## Matching a wanted change in volume per atom within lanthanum-doped crystals that contain oxygen

I searched 10 lanthanum-doped crystals that contain oxygen for a change in volume per atom of 3.451 %, with a tolerance of 0.100 %, calculating one candidate at a time with PBEsol in VASP 6.6.1. Here is the distance to the site's neighbours for each candidate, taken from earlier calculations:

<table>
<tr><th>candidate</th><th>crystal structure</th><th>defect</th><th>mean distance to neighbours (Å)</th></tr>
<tr><td>ZrHfO4</td><td>Pban</td><td>La-doped, cell of 24 atoms</td><td>2.416</td></tr>
<tr><td>MgCd3O4</td><td>Amm2</td><td>La-doped, cell of 32 atoms</td><td>2.282</td></tr>
<tr><td>Sr5CdO6</td><td>Pmmm</td><td>La-doped, cell of 24 atoms</td><td>2.452</td></tr>
<tr><td>Ba2TaGaO6</td><td>Fm-3m</td><td>La-doped, cell of 40 atoms</td><td>2.757</td></tr>
<tr><td>MgZnCd2O4</td><td>P3m1</td><td>La-doped, cell of 32 atoms</td><td>2.261</td></tr>
<tr><td>Y2O3</td><td>R-3c</td><td>La-doped, cell of 30 atoms</td><td>2.414</td></tr>
<tr><td>CaIn2O4</td><td>spinel</td><td>La-doped, cell of 28 atoms</td><td>2.272</td></tr>
<tr><td>BaSrZrHfO6</td><td>P4/mmm</td><td>La-doped, cell of 40 atoms</td><td>2.256</td></tr>
<tr><td>Ba2ZrPbO6</td><td>Fm-3m</td><td>La-doped, cell of 40 atoms</td><td>2.872</td></tr>
<tr><td>Zr2HfTiO8</td><td>I-4</td><td>La-doped, cell of 48 atoms</td><td>2.343</td></tr>
</table>

Among lanthanum-doped crystals that contain oxygen, a larger distance to the site's neighbours has mostly gone with a smaller change in volume per atom in earlier results. I relied on that when picking candidates.

1. The first run, on La-doped Ba2TaGaO6, gives -0.673 %.
2. That is too low. The next candidate has a smaller distance to the site's neighbours. It is La-doped MgZnCd2O4, at 2.261 Å, and it gives 4.305 %.
3. The straight line through the last two points hits the target around a distance to the site's neighbours of 2.346 Å. La-doped Zr2HfTiO8 is closest among the rest, with 2.343 Å, and gives 2.438 %.
4. Fitting a straight line to the last two results, the target should be at a distance to the site's neighbours of roughly 2.299 Å. The closest remaining candidate is La-doped MgCd3O4 (2.282 Å), which gives 3.473 %.

That matches 3.451 %, so this is the crystal I was after, found in four runs.